At what share of Sn replaced by Ge does SiSn (rock salt) have a longitudinal speed of sound of 5.1 km/s, within 0.1 km/s? Calculations with PET-OMAD-S in UPET 0.3.1 answer this. Calculations are available only at the following settings: 25, 50, 75 and 100 %.

The first run, at 100 %, gives 5.4 km/s. Too high a value at the very first setting, which lies at one end of the range, leaves settings on one side only. Of these, 50 % is tried next and gives 4.8 km/s. Drawing a straight line through the two latest results puts the target near 75 %. At 75 %, the nearest setting, the result is 5.1 km/s. The search is complete after three runs, since the result lies within the tolerance.

The runs described above are listed below in the order in which they were made.

```
share replaced (%)  longitudinal speed of sound (km/s)
100                                                5.4
50                                                 4.8
75                                                 5.1
```